Search over pressure for a prescribed lattice parameter a of SiGe (Cm)

Objective: find the pressure at which the lattice parameter a of SiGe (Cm) reaches 13.0438 Å within 0.0050 Å. Each run is a MACE-MPA-0 calculation in MACE 0.3.16. Runs are available only at the following settings: 0, 0.5, 1 and 1.5 GPa.

The first run is made at 0 GPa and gives 13.1070 Å. The current result is too high. It is known that pressure usually shortens the lattice parameters. Accordingly, 0.5 GPa is chosen next. Result: 13.0795 Å. A straight line through the last two runs reaches the target at about 1.15 GPa. The nearest available setting is 1 GPa, which gives 13.0530 Å. The target has not yet been reached in the direction of the last step, so the setting is moved further, to 1.5 GPa. Result: 13.0274 Å. The search ends without a setting that satisfies the tolerance. Adjacent settings 1 GPa and 1.5 GPa bracket the target of 13.0438 Å, but both miss it by more than the tolerance. 1 GPa comes closest, with 13.0530 Å. By linear interpolation, the target would be reached at about 1.18 GPa.